Adjusting the volume per atom of Er2BiO2 (I4/mmm) by biaxial strain in the (100) plane

The aim is to find the biaxial strain in the (100) plane at which the volume per atom of Er2BiO2 (I4/mmm) reaches 19.58 Å³, within 0.04 Å³. This is determined by calculations with PET-OMat-S in UPET. Runs can be carried out at -1.5, -0.75, 0, +0.75 and +1.5 % only.

The first run, at 0 %, gives 19.98 Å³. The present value is too high. As stretching a crystal usually gives it more volume, the appropriate next setting is -0.75 %. The calculation at this setting gives 19.76 Å³. From the last two points, a linear estimate puts the target at roughly -1.36 %. Using -1.5 %, the nearest available setting, the calculation gives 19.58 Å³. The deviation from 19.58 Å³ is within the tolerance. The search is therefore complete after three runs.